### Picking out one of the films that contain silicon by its minimum direct gap

Among 10 films that contain silicon, we look for one with a minimum direct gap of 1.6 eV, within 0.1 eV. We calculate candidates one by one with HSE06 in the unnamed plane-wave code. The table lists the mean nearest-neighbour distance of every candidate, taken from earlier calculations.

| candidate | crystal structure | film | mean nearest-neighbour distance (Å) |
|---|---|---|---|
| Ag2SiTe3(010) | Cmc2_1 | 11.4 Å | 2.5683 |
| Sr3SiO(100) | Pnma | 14.1 Å | 2.6390 |
| ZnSiO3(11-20) | R-3 | 9.5 Å | 1.7650 |
| SrCu2SiS4(100) | I-42m | 12.3 Å | 2.2852 |
| Cd2SiSnP4(100) | I-4 | 14.4 Å | 2.3614 |
| SiO2(100) | rutile | 8.4 Å | 1.7233 |
| Ag2SiSe3(010) | Cmc2_1 | 10.8 Å | 2.3612 |
| CdSiP2(110) | I-42d | 6.0 Å | 2.2793 |
| CdSiN2(010) | Pna2_1 | 6.7 Å | 1.8092 |
| CdAg2SiS4(100) | I-42m | 11.0 Å | 2.2464 |

For films that contain silicon, earlier results link a larger mean nearest-neighbour distance to a smaller minimum direct gap in most cases. We let this steer the search. For ZnSiO3(11-20), our first candidate, the minimum direct gap is 4.8 eV. Too high. A larger mean nearest-neighbour distance should help, so we try SrCu2SiS4(100) (2.2852 Å) and get 2.6 eV. Linear estimate: a mean nearest-neighbour distance of about 2.5217 Å. Among the remaining crystals, Ag2SiTe3(010) (2.5683 Å) comes nearest, and its result is 1.6 eV. Ag2SiTe3(010) meets the target with 1.6 eV, after three runs.